Adjusting the pressure to set the mean nearest-neighbour distance of MoC (P6_3/mmc)

In this section, the pressure was sought at which the mean nearest-neighbour distance of MoC (P6_3/mmc) reached 2.1653 Å to within 0.0010 Å. The runs were made with LDA in VASP. No settings other than 0, 4, 8 and 12 GPa could be used for the runs.

Starting at 0 GPa, the calculation gave 2.1723 Å.

The current result was too high. As pressure usually brings the atoms closer together, the setting was moved to 4 GPa, where the value came out at 2.1651 Å.

The result was therefore close enough to the target of 2.1653 Å, and no further runs were made.

Exactly 2.1653 Å would have required a setting of about 3.89 GPa, as interpolated between the runs.